# Crystals of space group P4/m screened for a given density of states near the Fermi level

The question was which of 9 crystals of space group P4/m would give a density of states near the Fermi level of 1.021 states/eV per atom, with a tolerance of 0.020 states/eV per atom. Candidates were calculated one after the other with r2SCAN in VASP. The volume per atom of each candidate was already known from earlier calculations and is listed below.

<table>
<tr><th>candidate</th><th>volume per atom (Å³)</th></tr>
<tr><td>Ni4CuSn5</td><td>16.54</td></tr>
<tr><td>HfTi5Si4</td><td>15.60</td></tr>
<tr><td>In5Ni4Cu</td><td>15.42</td></tr>
<tr><td>LuYB4C4</td><td>9.98</td></tr>
<tr><td>HfTi5Ge4</td><td>16.46</td></tr>
<tr><td>LuYP4C4</td><td>15.54</td></tr>
<tr><td>HfTi5Ga4</td><td>16.71</td></tr>
<tr><td>Sr2NbWO6</td><td>12.91</td></tr>
<tr><td>LuYAl4C4</td><td>15.02</td></tr>
</table>

For crystals of space group P4/m, earlier results had shown that the volume per atom and the density of states near the Fermi level mostly rose together, with a larger volume per atom giving a higher density of states near the Fermi level. We relied on this when choosing.

First, LuYB4C4 was calculated, giving a density of states near the Fermi level of 0.165 states/eV per atom. With the result too low, we chose Ni4CuSn5, whose volume per atom of 16.54 Å³ was larger. Its calculation gave 0.499 states/eV per atom. Because the last result was too low, HfTi5Ga4, with a larger volume per atom of 16.71 Å³, was calculated next and gave 1.022 states/eV per atom. This crystal met the requirement, and no further candidates were checked.